One at a time, 11 point defects in crystals that contain molybdenum are calculated with PBE+D3(BJ) in VASP until one gives a substitution energy of 2.361 eV within 0.100 eV. The table below lists the change in volume per atom of each candidate, known from earlier calculations.

| candidate | crystal structure | defect | change in volume (%) |
|---|---|---|---|
| TiMoS4 | P-6m2 | I-doped, cell of 24 atoms | 2.039 |
| W3MoTe4Se4 | Pmm2 | As-doped, cell of 24 atoms | -2.240 |
| WMoP2Cl2 | P3m1 | O-doped, cell of 24 atoms | -1.201 |
| MoTeS | P6_3mc | Sb-doped, cell of 24 atoms | 3.556 |
| W3MoSe2S6 | Pm | P-doped, cell of 24 atoms | -1.318 |
| ZrMoS4 | P-6m2 | Bi-doped, cell of 24 atoms | 1.308 |
| WMo2SeS5 | P3m1 | V-doped, cell of 36 atoms | -1.173 |
| NbW2MoS8 | P-6m2 | P-doped, cell of 36 atoms | -0.352 |
| WMoSe4 | P-6m2 | Cl-doped, −1.6% biaxial strain in the (0001) plane, cell of 24 atoms | -0.270 |
| Nb2Mo2Se7S | P3m1 | P-doped, cell of 36 atoms | -0.992 |
| WMo2Se3S3 | Cm | As-doped, cell of 27 atoms | -1.102 |

The choice of candidates relies on a trend from earlier results for point defects in crystals that contain molybdenum: a larger change in volume per atom mostly goes with a higher substitution energy.

First in line is O-doped WMoP2Cl2, with a substitution energy of -1.393 eV. Since the value is too low, I-doped TiMoS4 is tried next, having a larger change in volume per atom of 2.039 %. It yields 1.051 eV. A larger change in volume per atom is needed, and Sb-doped MoTeS (3.556 %) is calculated next, returning 3.828 eV. Combining the completed calculations with the search criterion places the change in volume per atom of the sought crystal between 2.039 % and 3.556 %. None of the untested candidates lies within this window. Among the crystals computed so far, I-doped TiMoS4 came closest, with 1.051 eV.